### A screen of crystals of three elements by maximum atomic spin moment

To find which of 12 crystals of three elements reached a maximum atomic spin moment of 0.973 μB, within 0.090 μB, candidates were calculated singly with BEEF-vdW in VASP. For each candidate, the density of states near the Fermi level was known from previous calculations. These values are collected in the following table.

| candidate | DOS within 0.2 eV of the Fermi level (states/eV per atom) |
|---|---|
| Fe2CoSi (F-43m) | 0.41 |
| Fe2CoGe (F-43m) | 0.58 |
| Fe2PdPt5 (I4/mmm) | 1.06 |
| Fe2CoSn (F-43m) | 0.78 |
| Fe2CoPb (F-43m) | 0.89 |
| SrVO3 (cubic perovskite) | 0.36 |
| FeNiP (P-62m) | 0.67 |
| La2NiO4 (I4/mmm) | 0.29 |
| GaFeCo2 (Heusler) | 0.28 |
| Fe2CoPt5 (I4/mmm) | 0.79 |
| Fe2NiPt5 (I4/mmm) | 1.01 |
| ZnFeCo2 (Heusler) | 0.81 |

The choice of candidates drew on a pattern seen earlier in crystals of three elements: where the density of states near the Fermi level was higher, the maximum atomic spin moment was mostly larger as well. The search began with ZnFeCo2, which gave 2.667 μB. That was too high, so the next candidate had a lower density of states near the Fermi level: La2NiO4, with 0.29 states/eV per atom. It gave 1.020 μB. This crystal met the target, and the search ended there.